Goal of this workflow: among 10 crystals of space group P-43m, find one whose minimum direct gap is within 0.08 eV of 1.97 eV. The candidates are calculated one at a time in VASP 6.6.1 at the G0W0@PBE level. The geometries going into these calculations come from a prior relaxation with PBE.

The table below lists the mean atomic mass of each candidate, which is already known.

| candidate | mean atomic mass (u) |
|---|---|
| Al3GaP4 | 34 |
| Al4As3P | 45 |
| SrLi3GaTe4 | 77 |
| AlB3P4 | 23 |
| Si5Ge3 | 45 |
| Mg4TiN4 | 22 |
| Sc3GaN4 | 33 |
| K4SnS4 | 45 |
| Al3BP4 | 27 |
| SiC7 | 14 |

The search draws on a trend seen in earlier results for crystals of space group P-43m: a higher mean atomic mass mostly comes with a smaller minimum direct gap. We start with Si5Ge3, which gives 0.94 eV. We need to go up, so we try Al3BP4, whose mean atomic mass of 27 u is lower. The calculation gives 1.91 eV. Since the value is within the tolerance, this is the crystal the search was meant to find.